Calculations with r2SCAN in VASP, made for one candidate at a time, are used to identify which of 11 crystals of three elements has an effective electron mass of 0.18 mₑ, within 0.03 mₑ.

For each candidate, the band gap is known from earlier calculations and is given here.

| candidate | structure | band gap (eV) |
|---|---|---|
| Mg5Se2S3 | Cm | 3.530 |
| Zr3HfO8 | Amm2 | 4.677 |
| Na2MnF6 | Fm-3m | 3.404 |
| CsAuBr3 | I4/mmm | 0.668 |
| KTlBr2 | P-3m1 | 3.714 |
| Al7As3P4 | R3m | 1.561 |
| Ge3Sn3N8 | R-3m | 0.912 |
| Hg2IF | I4mm | 2.233 |
| SrHfO3 | P4/mbm | 4.280 |
| BaPtS3 | P6_3/mmc | 0.917 |
| YGaO3 | R3c | 4.583 |

Among crystals of three elements, a larger band gap has mostly gone with a larger effective electron mass in earlier results. The choice of candidate follows this.

Calculation begins with YGaO3, which gives 0.47 mₑ.

Too high a result leads to KTlBr2, a candidate with a smaller band gap (3.714 eV). The calculation gives 0.41 mₑ.

A smaller band gap is needed after this high result, and Na2MnF6, at 3.404 eV, is calculated next, giving 1.93 mₑ.

Contrary to the rule of thumb, Na2MnF6 gives a value further from the target, which shows that the band gap is not the only factor. Further candidates are calculated. Because the last result is too high, CsAuBr3 is chosen next for its smaller band gap, 0.668 eV. It yields 0.19 mₑ.

This crystal is therefore the one sought, and the search ends.